My question here is simple: what biaxial strain in the (0001) plane brings the band gap of WMoSeS3 (P3m1) to 0.79 eV, give or take 0.01 eV? To find out, I ran PBE+D3(BJ) calculations in GPAW. Only the following settings could be computed: -2, -1, 0, +1 and +2 %.

I began with 0 %, which gives 0.77 eV. The result is too low, and I do not yet know which way to turn. At -1 %, I get 0.79 eV. This is within the tolerance, so the search is over.